Which thickness of a film with (0001) faces brings the mean nearest-neighbour distance of SiO2 (P3_121) to its target value

We have been determining, by calculation with PBE in VASP, which thickness of a film with (0001) faces gives SiO2 (P3_121) a mean nearest-neighbour distance of 1.5920 Å to within 0.0010 Å. The calculations could only be carried out at 5.5, 7.4, 9.2 and 11 Å, so the answer has to be read from these settings.

At 11 Å, the first calculation returned 1.6035 Å.

Since the first result was too high and had come from a setting at the edge of the range, every remaining candidate lay on a single side of it. The search moved to 7.4 Å, and this run gave 1.5924 Å.

The run at 7.4 Å gave 1.5924 Å, which satisfies the target of 1.5920 Å. In total the search took two runs.